## Search over biaxial strain in the (001) plane for a target minimum optical phonon frequency of LaMg7 (P4/mmm)

Calculations with PBEsol, performed in the unnamed plane-wave code, were used to establish at which biaxial strain in the (001) plane the minimum optical phonon frequency of LaMg7 (P4/mmm) came to 63 cm⁻¹ within a tolerance of 2 cm⁻¹. The calculations were restricted to -2, -1, 0, +1 and +2 %, and no other settings were available.

A first calculation was carried out at 0 % and gave 72 cm⁻¹.

The result exceeded the target. With only one run, the direction of change was not yet known, so a further run was made at +1 %, which gave 62 cm⁻¹. As this was within the tolerance, the search stopped at that point.